Which biaxial strain in the (001) plane gives the mean nearest-neighbour distance we want for YInN2 (P4/nmm)

This search looks for the biaxial strain in the (001) plane at which the mean nearest-neighbour distance of YInN2 (P4/nmm) hits 2.304 Å to within 0.002 Å, using MACE-MPA-0+D3(BJ) as implemented in MACE 0.3.16. The setup allows runs at -0.75, 0, +0.75 and +1.5 % and at nothing in between.

Starting point: 0 %, which gives 2.290 Å. We are below the target and do not yet know which way to move. So the next run is at −0.75 %, which gives 2.303 Å. This is within the tolerance, and the search is complete after two runs.